# Crystals of space group R-3m that contain tellurium: search for a given formation energy

Goal: find among 12 crystals of space group R-3m that contain tellurium a crystal whose formation energy is −0.15 eV/atom, within 0.03 eV/atom. Each candidate was calculated separately with PET-OMat-S in UPET.

Each candidate's mean nearest-neighbour distance had been calculated earlier. These values are given below.

| candidate | mean nearest-neighbour distance (Å) |
|---|---|
| AgBiTe2 | 3.07 |
| AgSbTe2 | 3.03 |
| In2TeN | 2.64 |
| RbBiTe2 | 3.32 |
| Na6TeC | 2.76 |
| GaCuTe2 | 2.81 |
| MnNiTe2 | 2.73 |
| Ga2TeN | 2.48 |
| CdPbTe2 | 3.13 |
| LiVTe2 | 2.83 |
| Al2TeN | 2.40 |
| Mn2TeS | 2.60 |

For crystals of space group R-3m that contain tellurium, earlier results indicated that the formation energy is mostly lower where the mean nearest-neighbour distance is larger. The choice was guided by this. A first calculation for AgSbTe2 gave −0.09 eV/atom. Too high. The next candidate, AgBiTe2, had a larger mean nearest-neighbour distance of 3.07 Å and came out at −0.14 eV/atom. AgBiTe2 met the target with −0.14 eV/atom, after two runs.